# Finding a given elastic constant C12 among crystals that contain oxygen

The target is an elastic constant C12 of 115 GPa, within 2 GPa. The candidates are 10 crystals that contain oxygen. They are calculated one after the other with MACE-MPA-0 in MACE 0.3.16.

Earlier calculations give the volume per atom for each candidate. The values are listed below.

```
candidate             volume per atom (Å³)
TiNi4SiO8 (F-43m)                    10.13
Sr2ZrPbO6 (P4/m)                     14.89
ScSb5O12 (R-3m)                      13.77
Zn2AlInO5 (P6_3/mmc)                 11.87
Na5Ag3O4 (I4/mmm)                    16.90
TaRuPb2O6 (P4/mmm)                   13.45
Zn3Ga2O6 (R3m)                       11.60
AlInCu2O4 (P-3m1)                    12.27
BaAlInO4 (R3m)                       14.67
KSrNbPO6 (F-43m)                     11.41
```

The choice is guided by earlier results. For crystals that contain oxygen, a larger volume per atom mostly means a lower elastic constant C12. We start with Na5Ag3O4, which gives 18 GPa. Since the result is too low, the next choice is KSrNbPO6, with a smaller volume per atom of 11.41 Å³. The calculation gives 123 GPa. A straight line through the last two results puts the target at a volume per atom of about 11.83 Å³. Of the remaining candidates, Zn2AlInO5 comes nearest, at 11.87 Å³. It gives 116 GPa. The result matches the target within the tolerance. The search ends with this crystal after three runs.